We want the maximum atomic spin moment of Sr2IrS2O2 (I4/mmm) to be 0.18 μB, give or take 0.01 μB. The setting we change is the pressure. Each run is a PBEsol calculation in Quantum ESPRESSO. Pick from 0, 2.5, 5 and 7.5 GPa. Those are the only settings we can run.

The first run, at 0 GPa, gives 0.41 μB. The first run sat at one end of the settings, and the value was too high. There is nowhere to go but the other way. So the next run uses 2.5 GPa, which gives 0.33 μB.

A straight line through the last two runs reaches the target at about 7.2 GPa. The nearest available setting is 7.5 GPa. It gives 0.17 μB. This is close enough to the target of 0.18 μB, and we stop after three runs.

Below is a list of every run just described, kept in the order they were carried out.

```
pressure (GPa)	max. spin moment of an atom (μB)
0	0.41
2.5	0.33
7.5	0.17
```